Among 11 crystals of space group P2/m, we look for one with a density of states near the Fermi level of 0.34 states/eV per atom, within 0.03 states/eV per atom, calculating each candidate separately with r2SCAN+rVV10 in VASP. All geometries had been relaxed with r2SCAN prior to the calculations reported here.

Each candidate is listed here with its mean atomic mass, which needs no new calculation.

| candidate | mean atomic mass (u) |
|---|---|
| Cu2PdPtO4 | 62 |
| TiTa2NbC4 | 69 |
| Ta5Nb | 166 |
| PdSnTe2S2 | 91 |
| Al5Ni | 32 |
| MnNiPdPt | 104 |
| CrNiPdPt | 103 |
| HfTiNb2N4 | 59 |
| CoNiPdPt | 105 |
| Ti4Si3Ge | 44 |
| HfWTe2Se2 | 129 |

Earlier results indicate that, for crystals of space group P2/m, the density of states near the Fermi level is mostly higher where the mean atomic mass is higher. The choice of candidates follows this pattern. Calculating HfTiNb2N4 first gives a density of states near the Fermi level of 0.39 states/eV per atom. This is too high, so a crystal with a lower mean atomic mass is tried next: Ti4Si3Ge, whose mean atomic mass is 44 u. It gives 0.50 states/eV per atom. The rule of thumb did not hold for Ti4Si3Ge, whose result lies further from the target. The mean atomic mass alone does not decide the outcome, and the search continues. To bring the value down, the search moves to a lower mean atomic mass. With 32 u, Al5Ni is chosen, and it gives 0.35 states/eV per atom. The result is close enough to 0.34 states/eV per atom, so this crystal is the one the search was looking for.